At which biaxial strain in the (001) plane does the density of TaAl3 (I4/mmm) come to 6.84 g/cm³, within 0.02 g/cm³? This is found out here by a series of calculations with r2SCAN, carried out in the unnamed code. The choice of settings is limited, since a run can be set up only at -1, 0, +1 and +2 %.

At 0 %, the first run gives 6.95 g/cm³. So far the result is too high. It is known that stretching a crystal usually lowers its density. Accordingly, +2 % is tried next, and 6.74 g/cm³ is obtained. A straight line through the last two runs reaches the target at about +1.0 %. The nearest setting available is +1 %, where 6.84 g/cm³ is obtained. This is within the tolerance, so the search is complete.